We want to find the biaxial strain in the (0001) plane at which the Fermi velocity of WMoN2 (P-6m2) reaches 6.27 ×10⁵ m/s, within 0.02 ×10⁵ m/s. To answer this, we run PBE calculations in VASP. Calculations can be run only at the settings -2, -1, 0, +1 and +2 %.

At 0 %, the first calculation yields 6.05 ×10⁵ m/s. The value is below the target. With only one run we cannot yet tell the direction, so we try +2 % next, which gives 5.89 ×10⁵ m/s.

A linear estimate from the last two runs points to about -2.7 %. The nearest setting we can use is -2 %, and it gives 6.27 ×10⁵ m/s. This value is close enough to the target, so the search is finished.